Aim: to find which of 12 crystals that contain indium has a band gap of 4.764 eV, within 0.100 eV. The band gap is calculated with LAK in VASP, one candidate at a time. No relaxation was performed at this stage. The structures had already been relaxed with PBE. The mean atomic mass of each candidate is already known and is listed below.

```
candidate     structure  mean atomic mass (u)
In5AsP4            Imm2                  77.3
AlInO3              R3c                  38.0
Al2GaIn2Sb5        Imm2                  96.2
In2Tl2IBr2Cl       P4mm                 120.1
ScInCu2O4          P2/m                  43.9
InCu3O2            Pmma                  56.2
AlGa2In3N6           P1                  49.6
Ga4InN5             R3m                  46.4
RbInBP2HO9          P-1                  27.9
In3Au5Se4          C2/m                 137.1
YMgInAu           F-43m                 106.3
GaIn3N4              Pm                  58.8
```

Earlier results for crystals that contain indium show that those with a higher mean atomic mass mostly have a smaller band gap. This guides the choice of candidates.

First to be calculated is Al2GaIn2Sb5, with 0.707 eV. Too low. Moving to a lower mean atomic mass, the search takes RbInBP2HO9, whose mean atomic mass is 27.9 u, and obtains 4.815 eV. This crystal is therefore the one sought, and no further candidates are examined.